Among 9 crystals of three elements, a crystal with a density of 7.6 g/cm³, within 0.1 g/cm³, is sought. Calculations with PBE in VASP are carried out for one candidate after another.

The following table gives the known mean atomic mass of each candidate.

```
candidate                   mean atomic mass (u)
LiZn3F2 (R-3m)                                40
GaAgP (P4/nmm)                                70
Bi2Te2O (R-3m)                               138
TaAlO3 (P-1)                                  51
ZrPdTe3 (cubic perovskite)                   116
TiMoSe4 (P2/m)                                77
Ta2AlF3 (R-3m)                                74
Zr3SiO8 (P-4m2)                               36
Al3FeCo2 (P4/mmm)                             42
```

A trend known from earlier results for crystals of three elements was used: a higher mean atomic mass mostly goes with a higher density.

First, LiZn3F2 is calculated, giving a density of 3.6 g/cm³. The last value lies below the target. Moving to a higher mean atomic mass, Bi2Te2O (138 u) is calculated, and 8.3 g/cm³ is obtained. A straight line through the last two results puts the target at a mean atomic mass of about 123 u. Of the remaining candidates, ZrPdTe3 comes closest (116 u), and it gives 6.8 g/cm³. The search was stopped after three runs. A mean atomic mass between 116 u and 138 u is expected for the wanted crystal, as inferred from the results collected and from the rule followed in the search. None of the candidates left untried lies in that interval. Of the crystals computed, Bi2Te2O came closest, with 8.3 g/cm³.